**Determination of the strain along [001] under uniaxial stress at which Fe3P (I-4) attains a given mean nearest-neighbour distance**

The question to be answered is at which strain along [001] under uniaxial stress the mean nearest-neighbour distance of Fe3P (I-4) reaches 2.2561 Å, within 0.0004 Å. It is answered by calculations with PET-OMat-S in UPET 0.3.1. The settings at which a calculation may be performed are restricted to -1, -0.5, 0, +0.5 and +1 %.

The search is begun at -1 %, where 2.2538 Å is found. It is known that stretching a crystal usually moves its atoms apart. With the current value too low, the setting is therefore moved to -0.5 %, and 2.2560 Å is obtained. This is within the tolerance, and the search is ended.